At which pressure does the density of ScTaGe2O6 (Fm-3m) come to 6.04 g/cm³, within 0.01 g/cm³? Calculations with TPSS, run in VASP 6.6.1, are used to settle this. Calculations are limited to a fixed set of settings, namely 0, 1.5, 3 and 4.5 GPa.

At 0 GPa, the starting point, the result is 5.99 g/cm³.

The latest result is too low. The next setting is taken from the side indicated by the fact that pressure raises the density, so the search proceeds to 3 GPa, where the value is 6.09 g/cm³.

Following a straight line through the previous two runs, the target should lie near 1.5 GPa. The nearest setting that can be used is 1.5 GPa, and it yields 6.04 g/cm³.

Since the result falls inside the tolerance, the search is complete after three runs.

The table below lists every run described above, in the order in which it was made.

<table>
<tr><th>pressure (GPa)</th><th>density (g/cm³)</th></tr>
<tr><td>0</td><td>5.99</td></tr>
<tr><td>3</td><td>6.09</td></tr>
<tr><td>1.5</td><td>6.04</td></tr>
</table>